The aim was to find the biaxial strain in the (010) plane at which the band gap of SbI3Cl8 (P-1) reached 1.587 eV, within 0.004 eV. Each run was an MS2 calculation in VASP. The crystal structures had been relaxed with r2SCAN+D3(BJ) before these calculations. Only -4.5, -3, -1.5 and 0 % were available as settings for the runs.

The starting point was −4.5 %, where the value came out as 1.504 eV. The value from the first run, made at the edge of the available settings, was too low. This left settings on one side only. −1.5 % came next and gave 1.552 eV. The straight line through the two latest points met the target at about +0.7 %. At 0 %, the nearest available setting, the result was 1.588 eV. The run at 0 % gave 1.588 eV, close enough to 1.587 eV, so no further runs were made. The search took three runs.

The table below lists all runs described above, in the order in which they were made.

| strain (%) | band gap (eV) |
|---|---|
| −4.5 | 1.504 |
| −1.5 | 1.552 |
| 0 | 1.588 |